Calculations with GFN1-xTB in tblite were used to determine the pressure for which Si5Ge2Sn3 (R3m) reaches a volume per atom of 23.6 Å³, within 0.1 Å³. Calculations are available only at 0, 1.5, 3 and 6 GPa, so the answer is limited to these settings.

Starting at 0 GPa, we obtain 25.4 Å³. Given that pressure lowers the volume per atom, a value that is too high points toward 1.5 GPa, and the run there gave 24.9 Å³. By a linear estimate from the last two results the target lies near 5.4 GPa, so the next run was at 6 GPa, the closest available, giving 23.6 Å³. The result falls within the tolerance, so no further runs are needed. In total the search took three runs.